# Worked example: which of the crystals of three elements has the wanted volume per atom

There are 13 candidates, all of them crystals of three elements. We want one with a volume per atom of 29.100 Å³, accurate to 0.700 Å³. The calculations use GFN1-xTB, run in tblite. The mean atomic mass of each candidate is already known. It is listed below.

```
candidate	mean atomic mass (u)
B7SbN8 (Cmm2)	19.34
Al2GaP3 (Cmc2_1)	36.10
Ga3AsP2 (C222)	57.67
HfSi5N8 (F-43m)	30.78
Si4GeC5 (P3m1)	24.50
TiSi7C8 (P3m1)	21.28
Si2GeN4 (I-42d)	26.40
Mo3SnSe8 (Imm2)	86.53
In5SbAs4 (R3m)	99.55
Si7SnC8 (Cm)	25.71
In5SbP4 (I-4m2)	81.98
B3PN2 (R32)	15.24
Al6GaP7 (Cm)	32.03
```

For crystals of three elements, earlier results link the mean atomic mass to the volume per atom. A higher mean atomic mass mostly comes with a larger volume per atom. The search follows this trend.

We start with Ga3AsP2. The calculation gives 22.932 Å³. We are below the target. We therefore move to a higher mean atomic mass. The candidate In5SbP4 has 81.98 u and gives 27.944 Å³. We draw a straight line through the last two results. It reaches the target near a mean atomic mass of 87.59 u. The closest candidate left is Mo3SnSe8 (86.53 u), which gives 20.345 Å³. The rule of thumb fails for Mo3SnSe8. Its result lies further from the target. The mean atomic mass is only a rough guide, and we continue. We are below the target. We therefore move to a higher mean atomic mass. The candidate In5SbAs4 has 99.55 u and gives 29.399 Å³. This is within the tolerance. So this crystal is the one we were looking for.